We look for the pressure at which Zn4TeSe3 (P-43m) has a mean nearest-neighbour distance of 2.5218 Å, within 0.0050 Å, using PBE calculations in VASP 6.6.1. Calculations are available only at the following settings: 0, 2, 4 and 8 GPa.

A first calculation at 2 GPa yields 2.4909 Å. So far the result is too low. It is known that pressure usually brings the atoms closer together. The search therefore continues with 0 GPa and obtains 2.5204 Å. The target is reached at 0 GPa, with 2.5204 Å, after two runs.